We look for the biaxial strain in the (11-20) plane that brings the in-plane stress of ZnHgSeS (P3m1) to -0.5 GPa, allowing a deviation of 0.1 GPa. The runs are PET-MAD-S 1.6 calculations carried out in UPET. Here the available settings are -1, -0.5, +0.5 and +1 %, and results exist for no others.

A first calculation at +0.5 % yields 0.4 GPa.

As the value we have is too high, we use the fact that more stretching needs more tensile stress to decide where to go next. This points to -0.5 %, for which the calculation gives -0.5 GPa. With this result inside the tolerance, the search is finished.